Finding the biaxial strain in the (001) plane that gives InP (zinc blende) a chosen density

For InP (zinc blende), the question is at which biaxial strain in the (001) plane the density reaches 4.732 g/cm³, within 0.010 g/cm³. Calculations with PBE in Quantum ESPRESSO 7.5 answer it one run at a time. It helps to keep in mind that the calculations cover just -4.5, -3, -1.5 and 0 %, and nothing beyond these settings.

At 0 %, the starting point, the result is 4.587 g/cm³. It is known that stretching a crystal usually lowers its density. Because the result obtained so far is too low, the next run uses -1.5 %, and it yields 4.655 g/cm³. The last two points, joined by a straight line, suggest about -3.2 %. So the next run is at -3 %, the nearest setting, with a result of 4.728 g/cm³. With this, the target of 4.732 g/cm³ is met within the tolerance, and no further runs are needed.

The table below lists every run described above, in the order in which it was carried out.

\begin{tabular}{lr}
\hline
strain (\%) & density (g/cm³) \\
\hline
0 & 4.587 \\
-1.5 & 4.655 \\
-3 & 4.728 \\
\hline
\end{tabular}